Target: formation energy of 0.553 eV/atom, tolerance 0.050 eV/atom. Candidates: 9 crystals of space group P3m1 that contain carbon. Method: optB86b-vdW. Program: VASP 6.6.1. Calculations are made one candidate at a time. The candidates and their volume per atom, as obtained in earlier calculations:

| candidate | volume per atom (Å³) |
|---|---|
| NbW2CN2 | 10.56 |
| Zr3Mo3C2N4 | 11.35 |
| WSiC2 | 11.59 |
| Ge2SnPb2C | 25.38 |
| Hf3Mo3C2N4 | 11.14 |
| NbMo2CN2 | 10.45 |
| Ti3Mo3C2N4 | 10.04 |
| NbSiC2 | 12.23 |
| Zr2Ge2SnC | 21.61 |

For crystals of space group P3m1 that contain carbon, earlier results indicate that volume per atom and formation energy mostly rise together: a larger volume per atom goes with a higher formation energy. This relation is used to select candidates. Run 1, NbMo2CN2: −0.668 eV/atom. Since the value falls short of the target, the search moves to a larger volume per atom. Zr2Ge2SnC, at 21.61 Å³, gives 0.139 eV/atom. To raise the result, Ge2SnPb2C is chosen, whose volume per atom is larger (25.38 Å³). Its value is 0.705 eV/atom. Search terminated without result. From the results so far and the search rule, the sought crystal should have a volume per atom between 21.61 Å³ and 25.38 Å³. None of the untried candidates falls in this interval. Closest value obtained: 0.705 eV/atom, for Ge2SnPb2C.